Maximum atomic spin moment across crystals that contain gadolinium: search for a target value

Goal: among 10 crystals that contain gadolinium, find one with a maximum atomic spin moment of 6.776 μB within 0.004 μB. Each candidate is calculated in turn with PBE using VASP. Each candidate's mean nearest-neighbour distance, known from earlier calculations, is shown in the table.

| candidate | mean nearest-neighbour distance (Å) |
|---|---|
| GdScO3 (Pmm2) | 2.16 |
| GdMn2Sb2 (P-3m1) | 2.81 |
| GdNi (Cmcm) | 2.74 |
| GdPtBi (half-Heusler) | 2.94 |
| GdB2C2 (P4/mbm) | 1.76 |
| GdY2Fe9 (R3m) | 2.58 |
| Gd2O3 (P6/mmm) | 2.34 |
| GdZnCu (Imm2) | 2.72 |
| Ba2GdSbO6 (Fm-3m) | 2.25 |
| LaGdO3 (P3m1) | 2.36 |

Among crystals that contain gadolinium, earlier results show that a larger mean nearest-neighbour distance mostly goes with a larger maximum atomic spin moment, and the choice follows this.

With GdPtBi as the starting point, the result is 6.800 μB. Too high. Turning to a smaller mean nearest-neighbour distance, the next candidate is GdMn2Sb2 (2.81 Å), which gives 6.797 μB. Drawing a straight line through the last two points suggests a mean nearest-neighbour distance of roughly 1.90 Å, so GdB2C2 (1.76 Å) is next. It gives 6.739 μB. Linear estimate: a mean nearest-neighbour distance near 2.43 Å. The closest remaining candidate is LaGdO3 at 2.36 Å, which yields 6.774 μB. This is the crystal that was looked for. It meets 6.776 μB, and the search needed four runs.